### Identification of a crystal with a given mean nearest-neighbour distance among crystals of space group Pm-3n

Calculations with PET-OMat-S in UPET are used to find, among 14 crystals of space group Pm-3n, one with a mean nearest-neighbour distance of 2.4237 Å within 0.0100 Å. Each calculation treats a single candidate.

The table below gives the known mean atomic mass of every candidate.

| candidate | mean atomic mass (u) |
|---|---|
| V3Si | 45.23 |
| Ga3Au | 101.53 |
| Nb3Si | 76.70 |
| V3Ge | 56.36 |
| Ta3Ge | 153.87 |
| Cr3Si | 46.02 |
| GaMo3 | 89.39 |
| LiTa3 | 137.45 |
| Nb3Al | 76.43 |
| Ti3Ag | 62.87 |
| Ti3Ge | 54.06 |
| Hf3Ge | 152.03 |
| Nb3Ge | 87.84 |
| Nb3Sn | 99.36 |

For crystals of space group Pm-3n, previous calculations indicate that the mean nearest-neighbour distance is mostly larger where the mean atomic mass is higher. The candidates are selected on this basis.

The first candidate is LiTa3, whose mean nearest-neighbour distance comes out as 2.6573 Å.

Since the value is too high, the search moves to a lower mean atomic mass and takes Nb3Al (76.43 u), which yields 2.6834 Å.

Contrary to expectation, the calculation for Nb3Al moves the result away from the target. The mean atomic mass is therefore not decisive by itself. The search is continued. Since the value is too high, the search moves to a lower mean atomic mass and takes V3Si (45.23 u), which yields 2.4202 Å.

Since this crystal matches the target of 2.4237 Å, the search concludes with it.